The band gap of BaHfSi3O9 (P-6c2) depends on the biaxial strain in the (0001) plane. The setting at which it reaches 5.016 eV, within 0.020 eV, is located here by calculations with BLYP in SIESTA. The crystal structures had previously been relaxed with r2SCAN, and these calculations were made on the relaxed structures. It should be understood that results can be obtained solely at -0.8, 0, +0.8 and +1.6 %.

A first calculation at 0 % yields 4.945 eV. This is too low. Since a single run does not show in which direction to proceed, a second run is made at +0.8 %. It gives 4.813 eV. On a linear estimate from the preceding two runs, the target should be met near -0.43 %. The next run is at -0.8 %, the nearest setting available, and gives 5.068 eV. Although the target of 5.016 eV is enclosed by the results for -0.8 % and 0 %, two neighbouring settings, both miss the tolerance. The best available setting is therefore -0.8 %, with 5.068 eV. By linear interpolation, the target would be reached at about -0.46 %.